This search covers 15 crystals that contain gallium. The aim is a band gap of 4.1 eV, within 0.2 eV, calculated with MS2 in GPAW, one crystal after another. Before these calculations, another method, PBEsol, relaxes the crystal structures.

The table below gives the mean atomic mass, known in advance, for each candidate.

```json
[
  {"candidate": "GaCuO2", "structure": "P6_3/mmc", "mean atomic mass (u)": 41.32},
  {"candidate": "Ga3W", "structure": "I4/mmm", "mean atomic mass (u)": 98.25},
  {"candidate": "Ga3AlN4", "structure": "P-43m", "mean atomic mass (u)": 36.52},
  {"candidate": "AlGaCu2S4", "structure": "I-4", "mean atomic mass (u)": 44.00},
  {"candidate": "GaInCu2O4", "structure": "P-3m1", "mean atomic mass (u)": 46.95},
  {"candidate": "Ga2Se3", "structure": "R-3c", "mean atomic mass (u)": 75.27},
  {"candidate": "ScGaO3", "structure": "R32", "mean atomic mass (u)": 32.54},
  {"candidate": "GaFe3", "structure": "Cu3Au type", "mean atomic mass (u)": 59.31},
  {"candidate": "GaB3SbAs3", "structure": "Pmm2", "mean atomic mass (u)": 56.08},
  {"candidate": "AlGa2P3", "structure": "Cc", "mean atomic mass (u)": 43.23},
  {"candidate": "Ga3InB2P6", "structure": "P-4m2", "mean atomic mass (u)": 44.29},
  {"candidate": "Al2Ga", "structure": "C2/c", "mean atomic mass (u)": 41.23},
  {"candidate": "GaInN2", "structure": "P3m1", "mean atomic mass (u)": 53.14},
  {"candidate": "GaInSbP", "structure": "P3m1", "mean atomic mass (u)": 84.32},
  {"candidate": "AlGaO3", "structure": "R-3", "mean atomic mass (u)": 28.94}
]
```

Within crystals that contain gallium, earlier results show that a higher mean atomic mass mostly means a smaller band gap. The search relies on this rule for these crystals only.

GaFe3 goes first, with a band gap of 0.0 eV.

Since the value is too low, we try AlGaO3, which has a lower mean atomic mass (28.94 u). Result: 4.4 eV.

A straight line through the last two results puts the target at a mean atomic mass of about 31.01 u. Of the candidates left, ScGaO3 comes nearest (32.54 u) and gives 4.2 eV.

This crystal is the one the search looks for, so it stops here.